I search for the strain along [11-20] under uniaxial stress that gives Al3In2SbAs4 (R3m) a volume per atom of 26.28 Å³, within 0.01 Å³. The runs use PBEsol in VASP. I can run the calculations at -0.8, 0, +0.8 and +1.6 % and at no other settings.

I start at +1.6 % and get 26.38 Å³. The value so far is too high. Since stretching a crystal usually gives it more volume, I move to +0.8 %, which gives 26.28 Å³. This meets the target 26.28 Å³ within the tolerance, so no further runs are needed.